The task was to identify which of 13 crystals that contain potassium has a minimum direct gap of 4.0 eV within 0.2 eV. The minimum direct gap was computed successively for individual candidates with AM05 in SIESTA. The mean nearest-neighbour distance of each candidate, known from earlier calculations, is listed in the following table.

| candidate | structure | mean nearest-neighbour distance (Å) |
|---|---|---|
| KLaZr2O6 | Amm2 | 2.193 |
| K8SeS3 | Pm-3m | 3.235 |
| KNbO3 | Amm2 | 2.083 |
| KLaC2O6 | Cm | 1.552 |
| Rb3K3Cu2O2 | P-4m2 | 2.904 |
| CsK2P | Heusler | 3.519 |
| KGeI2Br | P4/mmm | 3.075 |
| KNbO3 | R3m | 2.078 |
| KBrO3 | P2_1/m | 1.921 |
| KCuCl2 | P4/mmm | 2.847 |
| K2PtBr6 | Fm-3m | 2.743 |
| KTlSnF6 | P3m1 | 2.221 |
| K4HgP2 | R-3m | 2.904 |

Among crystals that contain potassium, a larger mean nearest-neighbour distance has mostly been found together with a smaller minimum direct gap in earlier results, and the selection of candidates was guided accordingly.

The calculation for K4HgP2, taken first, gives 1.2 eV. The value lies below the target. The next candidate, KBrO3, has a smaller mean nearest-neighbour distance of 1.921 Å and gives 4.1 eV. This agrees with the target of 4.0 eV within the tolerance, so this crystal is the one sought, identified after two runs.